Calculations with PBE0-1/3 in VASP 6.6.1 are used to search 11 crystals of three elements for one with a band gap of 4.353 eV, within 0.200 eV. Only one candidate is calculated at a time. Before the values were computed, the structures were relaxed with r2SCAN. The search is guided by the mean atomic mass, which is known for each candidate and given in the table below.

| candidate | structure | mean atomic mass (u) |
|---|---|---|
| CaCdO2 | P4/nmm | 46.1 |
| InAlSb2 | R3m | 96.3 |
| Ca2MgTe3 | P-3m1 | 81.2 |
| MgCdO2 | P4/nmm | 42.2 |
| AlInAs2 | R3m | 72.9 |
| Ca3ZnO4 | Cmmm | 31.2 |
| ZnCd3O4 | Cmmm | 58.3 |
| Sr3ZnO4 | Cmmm | 49.0 |
| Mg3ZnO4 | Cmmm | 25.3 |
| Ca2MgS3 | P-3m1 | 33.4 |
| Ba3As2S8 | P-3m1 | 62.9 |

Among crystals of three elements, a higher mean atomic mass has mostly been found to go with a smaller band gap. The choice of candidates is guided accordingly.

The first candidate chosen is MgCdO2. Its band gap is calculated as 3.584 eV. This is too low, so a crystal with a lower mean atomic mass is taken next: Ca3ZnO4, whose mean atomic mass is 31.2 u. It gives 6.116 eV. From a linear estimate based on the last two results, the target should be met at a mean atomic mass near 38.9 u. The closest candidate left is Ca2MgS3, with 33.4 u, for which 4.868 eV is obtained. On the basis of the results obtained and the rule used to guide the search, the required crystal is expected to have a mean atomic mass between 33.4 u and 42.2 u. None of the candidates not yet calculated falls within this interval. The closest value found is that of Ca2MgS3, 4.868 eV, and the search is therefore ended after three runs.